For HgZnTe2 (I-42d), the thickness of a film with (110) faces is sought at which the electron affinity equals 4.02 eV to within 0.02 eV. The runs are done with MS-B86bl in VASP 6.6.1. Geometries were taken from a prior relaxation with HSE06. Runs are available only at 6.7, 8.9, 11.1 and 13.4 Å.

The first run, at 8.9 Å, gives 3.78 eV. The first value falls short of the target. A run at 11.1 Å is needed to show the direction and yields 3.91 eV. The change was in the right direction but too small. Going further, to 13.4 Å, gives 4.01 eV. This lies within the tolerance of the target, so the search ends.